### Matching a chosen refractive index within a set of crystals that contain sulfur

The question here is which of 11 crystals that contain sulfur has a refractive index of 2.5, within 0.1. We calculate the refractive index one candidate at a time, with r2SCAN in the unnamed code.

Each candidate's band gap is known from previous calculations and is listed below.

```
candidate    structure  band gap (eV)
Mg3ZnSe2S2          C2            3.2
Na2H6SeSO10         P1            4.8
Mg2TeS            P3m1            2.1
Zn8Se3S5          P3m1            2.0
Cs4Au6S5          P31m            2.6
LiBiS2            R-3m            1.8
MgCdTeS             Cm            1.7
NaYSeS              Cm            2.5
Ca2Mg4TeS5        C2/m            2.1
Pb2SO5            C2/m            3.6
Li2Al2SeS3          C2            3.8
```

For crystals that contain sulfur, earlier calculations suggest that as band gap rises, refractive index tends to fall. The choice of the next candidate follows this trend.

1. Our first calculation is for Na2H6SeSO10, with a result of 1.5.
2. Too low, so we pick a candidate with a smaller band gap. Zn8Se3S5 has 2.0 eV and gives 2.4.

This crystal meets the target within the tolerance. The search took two runs in total.